Searching crystals of 5 elements for a target mean nearest-neighbour distance

Among 11 crystals of 5 elements, the question is which has a mean nearest-neighbour distance of 2.6308 Å, within 0.0200 Å. To answer it, candidates are calculated in turn with SevenNet-l3i5 in SevenNet.

The following table gives the known mean atomic mass of every candidate.

| candidate | mean atomic mass (u) |
|---|---|
| Al4In2BiAs4P (P3m1) | 73 |
| ZnCu2GeTeSe3 (P1) | 79 |
| KLaHfTiO6 (F-43m) | 50 |
| Rb2KTi3P3Br6 (P-62m) | 62 |
| Li4VMnCo2P4 (I-42m) | 31 |
| AlGa2In2As3P2 (Cm) | 68 |
| BaCa3Nb2Al2O12 (I4mm) | 34 |
| BaSrCa2Nb4O12 (I4mm) | 43 |
| BaSrTaInO6 (F-43m) | 62 |
| BaSr2HfTi2O9 (P-3m1) | 49 |
| AlGa2InSb3As (Cm) | 90 |

For crystals of 5 elements, previous results suggest a simple guide: where the mean atomic mass is higher, the mean nearest-neighbour distance is mostly larger as well. The candidates are picked with this in mind.

For BaSr2HfTi2O9, the first candidate, the calculated mean nearest-neighbour distance is 2.1602 Å.

The value is too low. A higher mean atomic mass should help, so AlGa2InSb3As (90 u) is next. Its result is 2.6198 Å.

That is within the tolerance of the target, and this crystal is the one we wanted.